## Screening films that contain palladium by maximum atomic spin moment

We search 12 films that contain palladium for a maximum atomic spin moment of 0.668 μB within 0.100 μB, calculating each candidate separately with PBEsol in the unnamed plane-wave code.

Each candidate already has a density of states near the Fermi level from earlier calculations. The table collects these values.

| candidate | crystal structure | film | DOS within 0.2 eV of the Fermi level (states/eV per atom) |
|---|---|---|---|
| Mn4Fe9Pd2(001) | – | 13 Å, Pd at the surface | 1.164 |
| FeCo3Ni3Pd2(11-20) | – | 8 Å, Fe at the surface | 1.164 |
| Mn2CrFePd2Si2(110) | – | 8 Å, Cr at the surface | 0.536 |
| Co4Pd2Pt(100) | – | 10 Å, Pt at the surface | 1.092 |
| InNi6Pd(110) | – | 8 Å, In at the surface | 1.501 |
| Ni5Cu2Pd3(110) | – | 9 Å, Cu at the surface | 1.601 |
| Co4NiPd2(100) | – | 10 Å, Ni at the surface | 1.159 |
| Mn2FeCuPd2Si2(110) | – | 8 Å, Cu at the surface | 0.498 |
| Fe2Ni3PdB3(010) | – | 8 Å, Pd at the surface | 0.693 |
| Co3Ni3Pd2Pt(11-20) | – | 8 Å, Pt at the surface | 1.256 |
| Co4Pd3(100) | C2/m | 5.2 Å | 1.248 |
| CoPd(11-20) | WC type | 4.0 Å | 1.371 |

In earlier results, films that contain palladium whose density of states near the Fermi level is higher mostly show a maximum atomic spin moment that is smaller. The choice of candidates relies on this.

For CoPd(11-20), the first candidate, the calculation yields 2.013 μB. Too high, so we choose Ni5Cu2Pd3(110), whose density of states near the Fermi level is higher at 1.601 states/eV per atom. Its result is 0.721 μB. With this result inside the tolerance, the search is complete.